Adjusting biaxial strain in the (0001) plane to reach a target volume per atom in AlP (wurtzite)

The aim is to find the biaxial strain in the (0001) plane at which the volume per atom of AlP (wurtzite) reaches 20.746 Å³, within 0.050 Å³, using PBEsol calculations in VASP. At present, the calculations can be carried out at -1, 0, +1 and +2 % only.

Starting at 0 %, the calculation gives 20.468 Å³. So far the result is too low. It is known that stretching a crystal usually gives it more volume. Following this, the search moves to +2 % and obtains 21.076 Å³.

The linear estimate through the last two points is about +0.9 %. At +1 %, the nearest setting available, the result is 20.770 Å³. With this result inside the tolerance, no further runs are needed.